# Looking through crystals that contain arsenic for the right minimum direct gap

I went looking among 12 crystals that contain arsenic for one with a minimum direct gap of 2.796 eV (tolerance 0.080 eV), running GPAW with PBE on one candidate after another.

Here is the formation energy for each candidate, taken from earlier calculations:

| candidate | structure | formation energy (eV/atom) |
|---|---|---|
| Ga4AsP3 | P-4m2 | -0.3893 |
| Tl3As5O9 | P31m | -1.0502 |
| TaAsO4 | Pnna | -2.0871 |
| Li3As | Fm-3m | -0.6936 |
| Zn2As2O7 | C2/m | -1.2307 |
| Al2In3As4P | Cm | -0.3440 |
| AlIn3AsP3 | R3m | -0.3280 |
| Na4VSbAs4 | I222 | -0.3373 |
| Al8GaInAs10 | Cm | -0.4396 |
| LiGaAsI | R3m | -0.6845 |
| Al3Ga4As7 | Cm | -0.4039 |
| ScAlAs2 | P3m1 | -0.6293 |

From what we already know about crystals that contain arsenic, a smaller minimum direct gap usually comes with a higher formation energy. That guided the next pick.

1. The first candidate was Zn2As2O7. Its minimum direct gap is 2.183 eV.
2. Too low. Next I took TaAsO4, whose formation energy is lower (-2.0871 eV/atom), and got 2.782 eV.

So the answer is TaAsO4, with 2.782 eV. I needed two runs to get there.